Adjustment of share of In replaced by Y to reach the required mean nearest-neighbour distance of In2O3 (R-3c)

For In2O3 (R-3c), the share of In replaced by Y was sought at which the mean nearest-neighbour distance equalled 2.1704 Å to within 0.0050 Å. All runs used MACE-MPA-0 in MACE 0.3.16. Runs were possible only at 0, 25, 50, 75 and 100 %.

The starting point was 0 %. The result was 2.1560 Å.

The search started from an end setting, where the value was found to be too low. This left settings on one side only. 50 % followed and yielded 2.1818 Å.

A linear estimate from the last two results put the target at about 28 %. The run was made at 25 %, the closest setting, and gave 2.1679 Å.

This satisfied the target value, 2.1704 Å, within the tolerance. The search was stopped after three runs.